To find the pressure at which RbIO4 (F-43m) has a density of 3.30 g/cm³ (within 0.04 g/cm³), I ran a series of PBE calculations in GPAW. It should be said that the calculations are restricted to 0, 1.5, 3 and 6 GPa.

At 0 GPa, the calculation gives 2.94 g/cm³. Because pressure raises the density, and the current value is too low, the appropriate next step is 1.5 GPa. The run there gives 3.29 g/cm³. That is close enough to the target of 3.30 g/cm³, and the search concludes after two runs.